Take 17 crystals of space group P6_3/mmc. We look for a mean nearest-neighbour distance of 2.915 Å, with a tolerance of 0.040 Å. We calculate one crystal after another with PET-OMat-S in UPET.

For each candidate, the mean atomic mass is already known. Here it is:

```
candidate,mean atomic mass (u)
AlMo4C3,55.85
ScAu3,158.97
NaNbO2,36.97
TiRe2,140.10
AlAuO2,63.99
YMgGe,61.95
NiAgO2,49.64
Fe3Ge,60.04
MgAg3,86.98
BaPtS3,85.72
CaTaTe3,120.77
AlAuS2,72.02
NaCoO2,28.48
CsScCl3,56.84
CuS,47.80
MgBr2,61.37
NbN,53.46
```

For crystals of space group P6_3/mmc, a higher mean atomic mass mostly goes with a larger mean nearest-neighbour distance. That is what earlier results show. So it guides which candidate we pick.

First up is NiAgO2, which gives 2.019 Å. Below target. We go to TiRe2, with its higher mean atomic mass of 140.10 u, and get 2.695 Å. The result is too low, so the next mean atomic mass should be higher. ScAu3 has 158.97 u. It gives 2.941 Å. This meets 2.915 Å within the tolerance. So the search has found its crystal.